Search over biaxial strain in the (0001) plane for a target mean nearest-neighbour distance of CdSe (wurtzite)

Calculations with PBE, performed in GPAW, were used to establish at which biaxial strain in the (0001) plane the mean nearest-neighbour distance of CdSe (wurtzite) came to 2.649 Å within a tolerance of 0.002 Å. No settings other than -2.4, -1.2, 0, +1.2 and +2.4 % could be used for the runs.

The search began at 0 %, where the result was 2.677 Å.
The current value was too high, and because stretching a crystal usually moves its atoms apart, the search turned to the side this implied. At -1.2 % the result was 2.663 Å.
Drawing a straight line through the two most recent results gave an estimate of about -2.4 %. At -2.4 %, the nearest setting available, the value was 2.650 Å.
This met the target of 2.649 Å within the tolerance, and no further runs were made.

All runs from the preceding account are collected in the table below, in chronological order.

```
strain (%)  mean nearest-neighbour distance (Å)
0                                         2.677
-1.2                                      2.663
-2.4                                      2.650
```